A crystal is sought among 14 crystals that contain platinum whose net spin moment per atom lies within 0.04 μB of 0.53 μB. The candidates are calculated in turn with PBEsol+SOC, run in VASP. All calculations used structures previously relaxed with PBEsol. Earlier calculations give the following values of density of states near the Fermi level for the candidates.

| candidate | structure | DOS within 0.2 eV of the Fermi level (states/eV per atom) |
|---|---|---|
| CoPt3 | Cu3Au type | 1.383 |
| FeCo2Pt | P4/mmm | 1.051 |
| CoCuPdPt | Pmmm | 1.336 |
| FeCoNiPt | Pmmm | 0.736 |
| Co7Pt | Fm-3m | 1.153 |
| Co3Pt2 | P-3m1 | 0.968 |
| FeCoPdPt | Pmmm | 0.748 |
| CoPt | P4/mmm | 1.157 |
| FePt | P4/mmm | 0.678 |
| Co2NiPt | P4/mmm | 1.054 |
| CoPdPtRu | Pmmm | 1.513 |
| Ni3Pt | Cu3Au type | 1.672 |
| Ni2Pt | CdI2 type | 1.577 |
| Mn2PdPt | Pmmm | 0.486 |

For crystals that contain platinum, earlier results suggest that a higher density of states near the Fermi level usually comes with a smaller net spin moment per atom, so the choice follows that trend. The first candidate is FeCo2Pt. Its net spin moment per atom comes out as 1.57 μB. The value is too high. Moving to a higher density of states near the Fermi level, we calculate Ni3Pt, whose density of states near the Fermi level is 1.672 states/eV per atom, and obtain 0.55 μB. This crystal is the one sought, and the search ends.